Strain normal to the plane of In6Au2Sn (P-3m1) as a function of biaxial strain in the (0001) plane

This section determines, by r2SCAN calculations in VASP, the biaxial strain in the (0001) plane that brings the strain normal to the plane of In6Au2Sn (P-3m1) to 2.012 % within 0.200 %. The set of permitted settings is restricted to -2.4, -1.2, +1.2 and +2.4 %.

Run 1: at −1.2 %, result 0.932 %.

The setting −2.4 % is chosen next, since the value so far is too low and a crystal that is stretched in a plane usually gets thinner across it. The calculation at −2.4 % gives 1.932 %. The deviation from 2.012 % is within the tolerance. The search is complete after two runs.